I looked for the strain along [110] under uniaxial stress at which Si (diamond) has a uniaxial stress of -2.022 GPa, allowing 0.200 GPa either way, and used SevenNet-0 in SevenNet for every run. The settings are limited to -1.5, -0.75, +0.75 and +1.5 %, so any run has to use one of them.

The first run, at -0.75 %, gave -1.025 GPa. The value so far is too high. Since more stretching needs more tensile stress, I moved to -1.5 %, which gave -1.948 GPa. Since this lies within the tolerance, no further runs were needed. The search took two runs in total.